### Pressure and the minimum direct gap of Li2Te (antifluorite)

The pressure is varied until the calculated minimum direct gap of Li2Te (antifluorite) comes within 0.01 eV of 4.63 eV. All runs use G0W0@PBE in ABINIT. The crystal structures were relaxed beforehand with r2SCAN, a different method from the one used for these values. The admissible settings for a run are limited to 0, 0.5, 1 and 2 GPa.

A first calculation at 0 GPa gives a value of 4.57 eV.

The value from the first run was too low, and that run already used an extreme setting. So the search can only go one way. 1 GPa comes next and gives 4.72 eV.

Drawing a straight line through the two latest results gives about 0.40 GPa for the target. The run is made at 0.5 GPa, the nearest available setting, and yields 4.64 eV.

This result lies within the tolerance, and the search ended.

The table below lists each run in the sequence in which it was performed.

\begin{tabular}{lr}
\hline
pressure (GPa) & minimum direct gap (eV) \\
\hline
0 & 4.57 \\
1 & 4.72 \\
0.5 & 4.64 \\
\hline
\end{tabular}